Searching crystals that contain carbon for a wanted volume per atom

Our question: which of 11 crystals that contain carbon has a volume per atom of 10.49 Å³, within 0.20 Å³? We calculate the volume per atom for one candidate at a time, with revPBE in VASP.

We already know the mean atomic mass for every candidate. Here it is:

```
candidate    structure  mean atomic mass (u)
Ge5C3            P-43m                 49.90
Zr2AlC        P6_3/mmc                 55.36
Zr2SiC            R-3m                 55.64
Si3SnC4           Amm2                 31.38
VTlC2              R3m                 69.84
Ta2Nb2TeC2S       Pmm2                 91.42
VAlC2              R3m                 25.49
Si5C3            P-43m                 22.06
SiC             P6_3mc                 20.05
HfMoC             P3m1                 95.48
Nb2SiC            R-3m                 56.48
```

In earlier results for crystals that contain carbon, mean atomic mass and volume per atom mostly rise together. So we pick candidates by their mean atomic mass. First up: HfMoC. We get a volume per atom of 14.35 Å³. Above the target, so the next candidate should have a lower mean atomic mass. Ge5C3, at 49.90 u, gives 15.02 Å³. The value for Ge5C3 went the wrong way. A rule of thumb is only a tendency. Clearly the mean atomic mass is not the whole story. We keep searching. Since the value exceeds the target, the next candidate should have a lower mean atomic mass. This is SiC, at 20.05 u, which yields 10.59 Å³. That is our crystal. In total we made three runs.